For SnO2 (rutile), we want the biaxial strain in the (001) plane at which its mean nearest-neighbour distance equals 2.0694 Å within 0.0020 Å. Runs with rigid-ion Morse in LAMMPS settle this. Calculations were possible only at -1, 0, +1 and +2 %.

Starting with -1 %, we get 2.0194 Å. The value so far is too low. Since stretching a crystal usually moves its atoms apart, the next setting should lie on the side that corrects this, so we try +1 %, which gives 2.0603 Å.

We are closer, but not there yet, so we continue in the same direction to +2 %, which gives 2.0682 Å. With this result inside the tolerance, we can stop the search.